The aim is to find which of 13 crystals that contain zirconium has a formation energy of -1.935 eV/atom, within 0.040 eV/atom. The formation energy is calculated for one candidate at a time with PBE+D3(BJ) in GPAW 26.7.0. For each candidate, the mean nearest-neighbour distance is already known from earlier calculations and is shown in the table.

| candidate | structure | mean nearest-neighbour distance (Å) |
|---|---|---|
| ZrReS4 | P-6m2 | 2.474 |
| ZrHfCl8 | P2 | 2.388 |
| Zr2Pt2Se7S | P3m1 | 2.578 |
| Zr2Br3Cl5 | P1 | 2.440 |
| ZrTi2SnS8 | Pm | 2.451 |
| ZrHfN2Cl2 | C2/m | 2.322 |
| ZrTiS4 | P-6m2 | 2.505 |
| ZrTi3S8 | P2/m | 2.433 |
| ZrTiS4 | P3m1 | 2.487 |
| ZrSnS4 | C2/m | 2.556 |
| Zr2Sn2Se7S | Cm | 2.663 |
| ZrPCl | P3m1 | 2.572 |
| Zr2I3Br3 | Pm | 2.770 |

The choice was guided by earlier results for crystals that contain zirconium, in which a larger mean nearest-neighbour distance mostly comes with a higher formation energy.

1. For the first candidate, ZrPCl, the result is -1.188 eV/atom.
2. Because the result is too high, ZrHfN2Cl2 is calculated next, as its mean nearest-neighbour distance of 2.322 Å is smaller. It gives -1.951 eV/atom.

The search ends here, as this crystal fits the target. In total, two runs were made.